Among 8 crystals that contain bismuth, I search for a Young's modulus of 36 GPa within 1 GPa, using PBE in the unnamed plane-wave code for one candidate after another.

Earlier calculations provide the mean nearest-neighbour distance for each candidate, as follows.

| candidate | mean nearest-neighbour distance (Å) |
|---|---|
| CuBiO2 (P4mm) | 2.128 |
| Nb6BiSb (Pm-3) | 2.721 |
| KBiTe2 (R-3m) | 3.283 |
| CuAuSnBi (P3m1) | 2.739 |
| K4ZnBiAs (R3m) | 3.051 |
| Ba2Cd2BiAsF2 (P4mm) | 2.787 |
| AlInBiAs (R3m) | 2.608 |
| Ga6BiSb5 (P-4m2) | 2.703 |

My choice was guided by earlier results for crystals that contain bismuth. In these, a larger mean nearest-neighbour distance mostly comes with a lower Young's modulus. The first candidate is CuBiO2, with a Young's modulus of 44 GPa. That is too high, so I take a crystal with a larger mean nearest-neighbour distance next: AlInBiAs, with 2.608 Å. It gives 58 GPa. The result for AlInBiAs moved away from the target, against the rule of thumb, so the mean nearest-neighbour distance is not all that counts. I continue the search. To bring the value down, I pick CuAuSnBi, with a larger mean nearest-neighbour distance (2.739 Å), and get 53 GPa. A linear estimate from the last two results points to a mean nearest-neighbour distance near 3.184 Å. The closest remaining candidate is KBiTe2, at 3.283 Å, which gives 36 GPa. So this crystal is the one I was looking for, found after four runs.